**Zn2Be2Te3S (Cm): biaxial strain in the (001) plane required for a given density**

For Zn2Be2Te3S (Cm), the density is to be brought to 4.78 g/cm³, within 0.01 g/cm³, by choice of biaxial strain in the (001) plane. Each run is a calculation with MACE-MPA-0 in MACE 0.3.16. Only the following settings are available for calculation: 0, +1, +2 and +3 %.

A first calculation at 0 % returns 4.95 g/cm³. The current result is too high. It is known that stretching a crystal usually lowers its density. The search therefore moves to +2 %, which yields 4.83 g/cm³.

Fitting a straight line to the last two runs gives roughly +2.8 %. The closest setting is +3 %, where the value is 4.78 g/cm³. The deviation from the target 4.78 g/cm³ is within the tolerance. The search ends here.

The complete sequence of runs is given in the following table.

<table>
<tr><th>strain (%)</th><th>density (g/cm³)</th></tr>
<tr><td>0</td><td>4.95</td></tr>
<tr><td>2</td><td>4.83</td></tr>
<tr><td>3</td><td>4.78</td></tr>
</table>